We want to know at which thickness of a film with (0001) faces the surface energy of Ti (hcp) comes to 2.169 J/m², allowing 0.001 J/m² either way. PBEsol calculations in GPAW will tell us. The settings you can choose from are 4.6, 9.2, 13.7 and 18.3 Å, and nothing in between can be run.

The first run, at 9.2 Å, gives 2.163 J/m².
The result is too low, but a single run cannot tell us which way to move. A second run at 18.3 Å gives 2.169 J/m².
That is close enough to the target of 2.169 J/m², and we stop after two runs.